The question for GaInCdO4 (Imma) is which biaxial strain in the (100) plane gives a density of 6.636 g/cm³ within 0.007 g/cm³. Runs with PBE in VASP 6.6.1 settle it. The setting can take the values -2.25, -1.5, -0.75 and 0 %, and runs at intermediate settings are not possible.

A first run at 0 % yields 6.488 g/cm³. The value so far is too low. Since stretching a crystal usually lowers its density, the next run moves to −1.5 %. It gives 6.588 g/cm³. Drawing a straight line through the last two points gives about −2.22 %. The nearest setting we can use, −2.25 %, yields 6.636 g/cm³. The target is reached at −2.25 %, where the value is 6.636 g/cm³.